Using LAMMPS 22 Jul 2025 with rigid-ion Morse, we determine the pressure at which the lattice parameter a of Ba2TiSnO6 (P4/mmm) comes to 5.7129 Å, allowing a tolerance of 0.0090 Å. Runs are limited to 0, 4, 8 and 16 GPa, and no intermediate settings are available.

A first calculation is made at 0 GPa and gives 5.7294 Å.

Physically, pressure usually shortens the lattice parameters. As the value so far is too high, the next run was made with 8 GPa, which yields 5.6447 Å.

With the target between the values at 0 GPa and 8 GPa, the next setting is 4 GPa, lying between them. The result is 5.6848 Å.

Between the neighbouring settings 0 GPa and 4 GPa the result passes the target of 5.7129 Å, but neither of them falls within the tolerance. Of the two, 0 GPa comes closest, with 5.7294 Å. Interpolating linearly, the target would be reached at about 1.5 GPa.